Target: a longitudinal speed of sound of 5.176 km/s, within 0.200 km/s. Candidates: 11 crystals of three elements. Method: LDA in CP2K 2026.2, one candidate per run.

The table lists the mean atomic mass of each candidate, which is already known.

| candidate | mean atomic mass (u) |
|---|---|
| ZnAl2Te4 (P-42m) | 90 |
| RbKTe (half-Heusler) | 84 |
| Hg2TeS (P-4m2) | 140 |
| CaPbO3 (R-3) | 59 |
| AlBAs2 (R3m) | 47 |
| Pb7TeSe6 (C2/m) | 147 |
| Si5Ge2C (P-42m) | 37 |
| GaAlAs2 (P3m1) | 62 |
| Si3Ge2Sn (P3m1) | 58 |
| Y2InN3 (P-3m1) | 56 |
| KHgSb (P6_3/mmc) | 120 |

In earlier results for crystals of three elements, a lower longitudinal speed of sound mostly comes with a higher mean atomic mass. Candidates are chosen with this in mind.

A first calculation, for RbKTe, gives 2.761 km/s.

Below the target, the search moves to a lower mean atomic mass and takes Si5Ge2C (37 u). This gives 7.560 km/s.

By a straight line through the last two points, the target lies near a mean atomic mass of 60 u. We take CaPbO3, with 59 u, and obtain 5.207 km/s.

The result is close enough to 5.176 km/s, so this is the crystal looked for.